**TaB2 (P6/mmm): adjusting biaxial strain in the (0001) plane to reach a prescribed volume per atom**

Calculations with PBEsol, performed in VASP 6.6.1, are used to determine the biaxial strain in the (0001) plane at which the volume per atom of TaB2 (P6/mmm) equals 9.12 Å³ to within 0.01 Å³. Calculations are available only at the following settings: -0.75, 0, +0.75 and +1.5 %.

The initial setting is +1.5 %. This gives 9.20 Å³.
So far the value is too high. It is known that stretching a crystal usually gives it more volume. The search therefore moves to +0.75 %, and the result is 9.12 Å³.
With this result inside the tolerance, the search is complete after two runs.